**Setting the density of states near the Fermi level of CrFeCN (P3m1) by biaxial strain in the (0001) plane**

At what biaxial strain in the (0001) plane does the density of states near the Fermi level of CrFeCN (P3m1) reach 0.61 states/eV per atom, within 0.01 states/eV per atom? We answer this with PBE calculations in VASP 6.6.1. Only -2.4, -1.6, -0.8 and 0 % can be used as settings for the runs.

At 0 % the result is 0.72 states/eV per atom. Starting from an extreme setting gave a value above the target. That leaves only the settings on one side, and -1.6 % comes next, at 0.64 states/eV per atom. Linearly, the target should lie near -2.20 %. The closest setting available is -2.4 %, and it gives 0.61 states/eV per atom. This is close enough to 0.61 states/eV per atom, and the search ends after three runs.